A worked search through crystals that contain arsenic for a given formation energy

Here it is shown how one of 8 crystals that contain arsenic can be found with a formation energy within 0.020 eV/atom of −0.129 eV/atom. Each calculation is made with MACE-MPA-0+D3(BJ) in MACE and covers a single candidate.

From earlier calculations, the mean nearest-neighbour distance is already available for every candidate. These values are shown below.

| candidate | structure | mean nearest-neighbour distance (Å) |
|---|---|---|
| Hg2GeSnAsP3 | P1 | 2.42 |
| Al2AsP | R3m | 2.38 |
| Ga2In3As3P2 | R3m | 2.49 |
| CuBiAsCl | R3m | 2.44 |
| Al2Ga2AsP3 | Pm | 2.37 |
| GaAlAs2 | P3m1 | 2.46 |
| Cs3RbAs4O8 | Pm | 2.07 |
| Al5InAs2P4 | P1 | 2.39 |

Among crystals that contain arsenic, a larger mean nearest-neighbour distance has mostly been found together with a higher formation energy in earlier results. The search is guided by this rule.

First, Hg2GeSnAsP3 is calculated, and a value of 0.056 eV/atom is found.

The value is too high. The next candidate is therefore Al2Ga2AsP3, whose mean nearest-neighbour distance of 2.37 Å is smaller, and −0.467 eV/atom is found for it.

A linear estimate from the last two results gives a mean nearest-neighbour distance of about 2.40 Å for the target. Among those left, Al5InAs2P4 is nearest with 2.39 Å. It gives −0.465 eV/atom.

Here a search is seen to end without a result. The guiding rule and the values obtained so far suggest that the wanted mean nearest-neighbour distance lies between 2.39 Å and 2.42 Å. However, no remaining candidate has a mean nearest-neighbour distance in this window, so no further run is made. The closest value, 0.056 eV/atom, belongs to Hg2GeSnAsP3.